The question here is at which pressure the lattice parameter a of Li2O (antifluorite) reaches 4.5841 Å, within 0.0050 Å. We answer it with rigid-ion Morse calculations in LAMMPS 22 Jul 2025. The calculations are restricted to the following settings: 0, 2.5, 5 and 10 GPa.

At 0 GPa, the starting point, the result is 4.6233 Å. With the value too high, the choice of the next setting follows from the fact that pressure usually shortens the lattice parameters. Accordingly, 2.5 GPa is tried next, and it yields 4.5944 Å. That moved in the right direction, though not far enough. Continuing to 5 GPa gives 4.5686 Å. Between 2.5 GPa and 5 GPa the result passes the target of 4.5841 Å, but neither of these neighbouring settings lands within the tolerance. The best available result is 4.5944 Å, from 2.5 GPa. Linear interpolation places the target at roughly 3.5 GPa.